Sought: the biaxial strain in the (110) plane that gives Au (fcc) a strain normal to the plane of 1.905 % ± 0.400 %. Method: PBE. Program: Quantum ESPRESSO. Calculations are available only at -2.4, -1.2, +1.2 and +2.4 %.

The search begins at +2.4 % with a result of −3.846 %.

The result is too low. The next setting, −1.2 %, was taken on the side indicated by the fact that a crystal that is stretched in a plane usually gets thinner across it. It gave 1.983 %. This meets the target within the tolerance. No further runs were made.